For InNi2Bi (Pmn2_1), we look for the biaxial strain in the (010) plane that gives a volume per atom of 17.373 Å³ within 0.020 Å³, using PET-OMAD-S calculations in UPET. Runs are possible only at 0, +1.5, +3 and +4.5 %, and the search therefore stays within this set.

We start at +1.5 % and obtain 17.082 Å³.
The current value is too low. Since stretching a crystal usually gives it more volume, the search moves to +4.5 %, which gives 17.372 Å³.
This lies within the tolerance, and the search ends after two runs.